# Finding the biaxial strain in the (0001) plane that gives KNbO3 (R3m) the wanted band gap

For KNbO3 (R3m), we search for the biaxial strain in the (0001) plane that gives a band gap of 2.457 eV within 0.010 eV, calculating each setting with PBEsol in FLEUR MaX-R8.1. The structures used here were not relaxed with the same method: they had been relaxed with r2SCAN beforehand. Keep in mind that calculations are available only at -2, -1, 0, +1 and +2 %, so the answer has to be one of these settings.

The calculation at 0 % comes out at 2.305 eV.
The result falls short of the target. A second point is needed to see the trend, and at -1 % we find 2.233 eV.
A straight line through the last two runs reaches the target at about +2.1 %. The nearest available setting is +2 %, which gives 2.462 eV.
The target is met within the tolerance, and the search is complete.

All runs discussed so far are collected below in the order in which they were made.

```
strain (%)	band gap (eV)
0	2.305
-1	2.233
2	2.462
```